## Crystals of space group P3m1 with a given minimum optical phonon frequency

Which of 11 crystals of space group P3m1 has a minimum optical phonon frequency of 83.2 cm⁻¹, within 4.0 cm⁻¹? The minimum optical phonon frequency is calculated for one candidate at a time with PET-OMat-S in UPET. The bulk modulus of each candidate, known from earlier calculations, is listed below.

| candidate | bulk modulus (GPa) |
|---|---|
| Co4NiRh | 180.96 |
| AlWCN | 208.38 |
| CdSnPbS3 | 57.27 |
| Nb2Fe8WMo | 156.47 |
| In6SbAs5 | 46.02 |
| Zn2BeSeS2 | 68.74 |
| ZrHfTiN3 | 243.42 |
| Ge5Pb3 | 40.01 |
| Ta2Mo4CN5 | 330.61 |
| MgZnCd2S4 | 55.75 |
| TaV2SiC2 | 219.39 |

In earlier results for crystals of space group P3m1, those with a higher bulk modulus mostly showed a higher minimum optical phonon frequency. Candidates are chosen with this in mind.

Calculation begins with AlWCN, whose minimum optical phonon frequency is 114.6 cm⁻¹.

The value is too high. Nb2Fe8WMo is calculated next, because its bulk modulus of 156.47 GPa is lower. The result is 83.2 cm⁻¹.

The search ends here, as this crystal fulfils the requirement.